The question: at which pressure does the mean nearest-neighbour distance of SrEuZrHfO6 (F-43m) reach 2.226 Å, within 0.001 Å? We answer it with MACE-MPA-0+D3(BJ) calculations in MACE. Runs are possible only at 0, 2, 4 and 6 GPa.

The search begins at 0 GPa, where the value is 2.234 Å. So far the value is too high. Physics helps here: pressure usually brings the atoms closer together. The next run therefore uses 4 GPa and gives 2.218 Å.

A straight line through the last two runs reaches the target at about 2.0 GPa. The nearest available setting is 2 GPa. It gives 2.226 Å. That is close enough to 2.226 Å. We stop here.